This memo describes a search among 12 crystals of space group I4mm for a crystal whose formation energy is -1.28 eV/atom, within 0.08 eV/atom. Each candidate is calculated in turn with PBEsol in GPAW 26.7.0. For each candidate, the mean atomic mass is already known and is given in the following table.

```
candidate    mean atomic mass (u)
CsFe2SiAs                    69.5
KMnTlF4                      53.5
In4Bi3P                     139.6
Ti2SnPbO6                    51.8
LaGa3Rh                      90.2
YCdPt                       132.1
AgAuSn                      141.2
YCu2SiGe                     63.3
Ti2VC2N                      30.8
Cs2GePbIBr5                 107.2
Ba2Ca2BiAsS                  95.8
BaIn2AgPd                   116.3
```

Among crystals of space group I4mm, a higher mean atomic mass has mostly gone together with a higher formation energy in earlier results, and the search uses this to choose the next candidate.

1. The first candidate is YCdPt, and its formation energy comes out at -0.75 eV/atom.
2. Since the value is too high, the next choice is Cs2GePbIBr5, with a lower mean atomic mass of 107.2 u. The result is -1.30 eV/atom.

That value is close enough to -1.28 eV/atom, so this crystal is the one sought, found after two runs.